The strain along [100] under uniaxial stress that gives V2O5 (Pmmn) a chosen minimum direct gap

For V2O5 (Pmmn), the aim is to locate the strain along [100] under uniaxial stress at which the minimum direct gap equals 1.671 eV within 0.010 eV. The runs below were done with LDA in Quantum ESPRESSO. For this question the available runs cover -1, 0, +1 and +2 % only.

A first calculation at 0 % returns 1.837 eV. That is above the target, but one run alone does not reveal the direction to take. A second run at -1 % yields 1.898 eV. By a linear estimate from the last two runs, the target should lie near +2.7 %. Using the closest available setting, +2 %, gives 1.675 eV. With this the result falls inside the tolerance, so no further runs are needed.